Among 11 crystals that contain aluminium, we are looking for a minimum direct gap of 2.60 eV, within 0.10 eV, calculating one candidate after another with rSCAN in VASP. For the geometry, we relied on structures relaxed earlier with PBE. The table gives the known mean atomic mass of each candidate.

```
candidate  structure  mean atomic mass (u)
NbAlO4         P-4m2                  30.6
AlGa4As5       I-4m2                  68.0
Al2Ga6P7N         Pm                  43.9
CaZrAl2O6     P4/mmm                  28.1
BaZrAl2O6        R32                  37.9
YAl3O6            Pm                  26.6
ScAlSb2          R3m                  78.9
LaAl2BiO6      P-3m1                  49.8
GaAlSb2           Cm                  85.1
BaZrAl2O6     P4/mmm                  37.9
Al5As2P3         R3m                  37.8
```

In earlier results for crystals that contain aluminium, those with a higher mean atomic mass have tended to show a smaller minimum direct gap, and we use that to choose the next candidate.

First up is BaZrAl2O6 (P4/mmm), with a minimum direct gap of 2.45 eV. To bring the value up to the target, we chose a crystal with a lower mean atomic mass, namely Al5As2P3 at 37.8 u. The result is 2.67 eV. So this is the crystal we were looking for, and the search ends after two runs.